The task is to find, among 11 crystals that contain vanadium, a crystal with a transverse speed of sound of 2.995 km/s, to within 0.100 km/s. Each candidate is calculated separately with PBEsol in the unnamed code. The mean atomic mass of every candidate is known beforehand and is shown below.

<table>
<tr><th>candidate</th><th>structure</th><th>mean atomic mass (u)</th></tr>
<tr><td>ScVN2</td><td>R-3m</td><td>31.0</td></tr>
<tr><td>VWGe</td><td>I4mm</td><td>102.5</td></tr>
<tr><td>TaV2Ge6</td><td>C222</td><td>79.8</td></tr>
<tr><td>HfVSn2O8</td><td>Immm</td><td>49.6</td></tr>
<tr><td>ZrNbV2N4</td><td>P4/mmm</td><td>42.8</td></tr>
<tr><td>V4Pd5</td><td>I4/mmm</td><td>81.8</td></tr>
<tr><td>TaVW2</td><td>P4/mmm</td><td>149.9</td></tr>
<tr><td>V2Co</td><td>I4/mcm</td><td>53.6</td></tr>
<tr><td>ScVMo2</td><td>P2/m</td><td>71.9</td></tr>
<tr><td>NbVRuC</td><td>P-6m2</td><td>64.2</td></tr>
<tr><td>Ta2NbVC2</td><td>P3m1</td><td>88.3</td></tr>
</table>

A trend from earlier results guides the choice. Among crystals that contain vanadium, those whose mean atomic mass is higher mostly have a transverse speed of sound that is lower.

We begin with TaVW2. Its transverse speed of sound comes out as 2.269 km/s. Too low. To bring the value up, we move to a lower mean atomic mass. The next candidate is VWGe with 102.5 u, and it gives 2.724 km/s. From the last two points, a straight line gives a mean atomic mass of about 74.3 u for the target. We pick ScVMo2, whose mean atomic mass of 71.9 u is nearest, and obtain 2.604 km/s. The rule of thumb fails for ScVMo2. Its result lies further from the target, so the mean atomic mass does not tell the whole story. We go on. We are below the target, so the next crystal should have a lower mean atomic mass. V2Co fits, with 53.6 u, and gives 3.127 km/s. Following the straight line through the last two results leads to a mean atomic mass near 58.2 u. The best match left is NbVRuC, at 64.2 u. Its value is 3.021 km/s. That is close enough to 2.995 km/s, and the search ends with this crystal.